At which biaxial strain in the (110) plane does the density of K2NaAlF6 (Fm-3m) reach 2.93 g/cm³, within 0.01 g/cm³? This is answered here by calculations with PBEsol in VASP 6.6.1. For reference, the available settings are 0, +1, +2 and +3 %, and no others.

We begin at 0 %, which gives 3.01 g/cm³. It is known that stretching a crystal usually lowers its density. With the current value too high, the next setting to try is +2 %, which yields 2.93 g/cm³. With this, the target of 2.93 g/cm³ is reached within the tolerance, and no further runs are needed.